Matching a target change in volume per atom within selenium-doped crystals that contain arsenic

Task: among 11 selenium-doped crystals that contain arsenic, find one with a change in volume per atom of 0.89 %, within 0.07 %. Method: r2SCAN. Program: GPAW. One candidate per run.

The distance to the site's neighbours of every candidate is known from earlier calculations:

```
candidate   crystal structure                      defect  mean distance to neighbours (Å)
Al4AsP3                    Pm  Se-doped, cell of 32 atoms                            2.548
AlAs              zinc blende  Se-doped, cell of 32 atoms                            2.567
B3SbAs2                  P3m1  Se-doped, cell of 24 atoms                            2.193
Al3AsP2                  P3m1  Se-doped, cell of 24 atoms                            2.529
GaAlAs2                    Cm  Se-doped, cell of 32 atoms                            2.558
Ca2AsCl                  P3m1  Se-doped, cell of 36 atoms                            2.869
GaIn2Sb2As               P3m1  Se-doped, cell of 24 atoms                            2.722
B5As2P3                  Imm2  Se-doped, cell of 30 atoms                            2.121
Al2GaAs2P                  Pm  Se-doped, cell of 24 atoms                            2.554
AlAgAs2P2                  C2  Se-doped, cell of 24 atoms                            2.688
AlIn2Sb2As               P3m1  Se-doped, cell of 24 atoms                            2.710
```

For selenium-doped crystals that contain arsenic, earlier results link distance to the site's neighbours and change in volume per atom. A larger distance to the site's neighbours mostly comes with a smaller change in volume per atom. The choice below follows this.

Se-doped Al2GaAs2P is calculated first. The change in volume per atom is 1.28 %. The last result is too high, so the search moves to a larger distance to the site's neighbours. Se-doped AlAgAs2P2 (2.688 Å) gives 0.28 %. A linear estimate places the target near a distance to the site's neighbours of 2.606 Å. The next candidate is Se-doped AlAs (2.567 Å), the closest of those remaining, with a result of −0.16 %. This step went away from the target, although the rule of thumb said otherwise. So the distance to the site's neighbours does not explain everything. Se-doped AlAs is set aside, and the search continues. To bring the value up, Se-doped GaAlAs2 is calculated next, with a smaller distance to the site's neighbours of 2.558 Å. It yields 0.85 %. This is the crystal we were looking for. No further candidate is needed.